Search over thickness of a film with (11-20) faces for a chosen electron affinity of Zn2Cd2SeS3 (R3m)

The aim was to find the thickness of a film with (11-20) faces at which the electron affinity of Zn2Cd2SeS3 (R3m) reached 4.183 eV, within 0.020 eV. Calculations with PBEsol in the unnamed code were used. Runs were possible only at 4, 6, 8 and 10 Å.

The search started at 6 Å, which gave 3.965 eV. The value was below the target. With a single run the direction was unknown, so a second run followed at 4 Å, giving 3.700 eV. The last step went the wrong way, so the next run was at 8 Å, on the other side. It gave 4.115 eV. The result moved toward the target but fell short. A run further on, at 10 Å, gave 4.176 eV. This was close enough to 4.183 eV to end the search. In total it took four runs.

The table below records every run from this study in the order it was carried out.

| thickness (Å) | electron affinity (eV) |
|---|---|
| 6 | 3.965 |
| 4 | 3.700 |
| 8 | 4.115 |
| 10 | 4.176 |